Strain along [010] under uniaxial stress as a control on the transverse strain of W4Mo3 (Fmm2)

Which strain along [010] under uniaxial stress gives W4Mo3 (Fmm2) a transverse strain of −0.51 %, within 0.06 %, is the question here, and calculations with EAM in LAMMPS settle it. Runs are available at -2, -1, +1 and +2 % and at no other settings.

At −1 %, the first calculation yields 0.30 %. The search now has a value that is too high. Because a crystal that is stretched in one direction usually shrinks across it, it turns to +1 %, and this run produces −0.28 %.

The two most recent runs define a straight line that meets the target at about +1.8 %. The run at +2 %, the nearest available setting, gives −0.55 %. With this result inside the tolerance, the search concludes.